The aim was to find the biaxial strain in the (0001) plane that brings the mean nearest-neighbour distance of NiPdGe (P3m1) to 2.451 Å, within 0.002 Å. The calculations used MACE-MPA-0 in MACE. No setting other than -1.6, -0.8, 0, +0.8 and +1.6 % is accessible to the calculations.

The first run, at −0.8 %, gave 2.420 Å. So far the result is too low. It is known that stretching a crystal usually moves its atoms apart. The search therefore moves to 0 %. There the value is 2.428 Å.

A linear estimate from the last two runs places the target near +2.30 %. We used the nearest available setting, +1.6 %, and obtained 2.450 Å. This meets the tolerance. In total, the search required three runs.